The target is a volume per atom of 14.056 Å³ for SrPdO2 (P4/mmm), within 0.030 Å³. We calculate with PBEsol in Quantum ESPRESSO 7.5 to locate the biaxial strain in the (100) plane that gives it. Runs are available at -1, 0, +1 and +2 % and at no other setting.

The search begins at 0 %, which gives 13.857 Å³. It is known that stretching a crystal usually gives it more volume. As the present result is too low, the search continues with +1 % and finds 14.047 Å³. That meets the target of 14.056 Å³ within the tolerance, and the search stops after two runs.